Screening crystals of two elements for a chosen electronic permittivity

Among 11 crystals of two elements, one with an electronic permittivity of 4.66 is sought. The tolerance is 0.10. Candidates are calculated one after another with LDA in Quantum ESPRESSO.

The following table gives the band gap of each candidate. The values come from earlier calculations.

<table>
<tr><th>candidate</th><th>band gap (eV)</th></tr>
<tr><td>K2Se (antifluorite)</td><td>2.09</td></tr>
<tr><td>SiO2 (P4_32_12)</td><td>5.58</td></tr>
<tr><td>MgF2 (rutile)</td><td>7.06</td></tr>
<tr><td>SiGe (zinc blende)</td><td>0.44</td></tr>
<tr><td>BeO (rock salt)</td><td>8.61</td></tr>
<tr><td>HfO2 (rutile)</td><td>3.90</td></tr>
<tr><td>GeO2 (P4_2/mnm)</td><td>1.88</td></tr>
<tr><td>HfO2 (I4_1/amd)</td><td>4.46</td></tr>
<tr><td>SnO2 (Fd-3m)</td><td>1.74</td></tr>
<tr><td>KCl (CsCl type)</td><td>5.17</td></tr>
<tr><td>GaN (zinc blende)</td><td>1.94</td></tr>
</table>

The choice of candidates is guided by earlier results. For crystals of two elements, those with a larger band gap mostly have a lower electronic permittivity. The first candidate is SiGe. Its electronic permittivity comes out as 14.89. The result is too high. So the search turns to a larger band gap. The choice is MgF2, at 7.06 eV. Its result is 2.05. The last two results define a straight line. It reaches the target at a band gap of about 5.71 eV. SiO2 is nearest among those left, at 5.58 eV, and it gives 2.34. The result is too low. So the search turns to a smaller band gap. The choice is HfO2 (rutile), at 3.90 eV. Its result is 4.65. This value is close enough to the target. No further crystal is checked.